The target was a Debye temperature of 473.40 K for Al4PN3 (Pm), within 10.00 K, reached by varying the share of Al replaced by Ga. The calculations used SevenNet-l3i5 in SevenNet. Runs were possible only at 0, 25, 50 and 75 %.

Run 1 was made at 50 % and gave 523.21 K. Since the result was too high and the direction was not yet known, a run at 25 % was added. It returned 600.82 K. The last two results, joined by a straight line, pointed to about 66 %. The nearest setting was 75 %, which gave 480.39 K. The result fell inside the tolerance, so no further runs were made. The search took three runs.